This experiment searches 12 crystals of space group Amm2 for a maximum zone-centre phonon frequency without LO shift of 460 cm⁻¹, with a tolerance of 40 cm⁻¹. The maximum zone-centre phonon frequency without LO shift of each candidate is obtained separately with GFN1-xTB in tblite. For each candidate the mean atomic mass is known in advance. The table gives these values.

| candidate | mean atomic mass (u) |
|---|---|
| Ga4SbAs3 | 78.18 |
| Ti3MoCN3 | 36.70 |
| Ga3InP4 | 55.99 |
| B4BiP3 | 43.14 |
| CoRu7 | 95.80 |
| ZrSi3C4 | 27.94 |
| TiSi3C4 | 22.52 |
| Si5Sn | 43.19 |
| HfSi3C4 | 38.85 |
| AlB5P2N4 | 16.58 |
| B2PN | 16.65 |
| ZrTi7N4 | 40.19 |

The choice is guided by earlier results for crystals of space group Amm2: in most of them, a higher mean atomic mass is accompanied by a lower maximum zone-centre phonon frequency without LO shift.

Candidate 1: B2PN. Result: 1351 cm⁻¹. Since the value lies above the target, Ga4SbAs3 is chosen for its higher mean atomic mass of 78.18 u. Its result is 224 cm⁻¹. On a linear estimate the target corresponds to a mean atomic mass of about 65.30 u. Among those left, Ga3InP4 lies closest with 55.99 u. Its result is 337 cm⁻¹. A straight line through the last two results puts the target at a mean atomic mass of about 31.84 u. Of the remaining candidates, ZrSi3C4 (27.94 u) comes nearest, and it gives 745 cm⁻¹. Joining the two latest results by a straight line places the target near a mean atomic mass of 47.53 u. Si5Sn, with 43.19 u, is the nearest remaining candidate and yields 483 cm⁻¹. The crystal sought has thus been found, and the search is complete.